Searching crystals of space group Fm-3m for a wanted longitudinal speed of sound

We looked for a crystal among 10 crystals of space group Fm-3m whose longitudinal speed of sound is 2.296 km/s, with a tolerance of 0.200 km/s. Each candidate was calculated in turn with SevenNet-l3i5 in SevenNet 0.13.0.

The table below lists the mean atomic mass of each candidate, which we already know.

| candidate | mean atomic mass (u) |
|---|---|
| Ba2TiPbO6 | 63 |
| Ba2HfPbO6 | 76 |
| Cs2ReCl6 | 74 |
| Sr2GePbO6 | 55 |
| Ba2ZrPbO6 | 67 |
| Fe3W | 88 |
| LaYAl2O6 | 38 |
| K2TaBiO6 | 56 |
| AuPt7 | 195 |
| Ba2TaGaO6 | 62 |

Previous results for crystals of space group Fm-3m suggest that the mean atomic mass and the longitudinal speed of sound tend to move in opposite directions: a higher mean atomic mass mostly means a lower longitudinal speed of sound. We let this guide our choice.

First we calculated Cs2ReCl6: 1.881 km/s.

Since this is too low, the next candidate should have a lower mean atomic mass. We chose Ba2TiPbO6 (63 u) and got 5.830 km/s.

The result is too high. Ba2ZrPbO6, with a mean atomic mass of 67 u, is a candidate with a higher mean atomic mass, and it gives 5.710 km/s.

We made three runs in total and did not find the crystal we were after. From what we have seen so far, and following the rule that guided the search, its mean atomic mass should be somewhere between 67 u and 74 u. Unfortunately, no candidate we have not tried yet lies between those two values. The best we managed was 1.881 km/s, for Cs2ReCl6.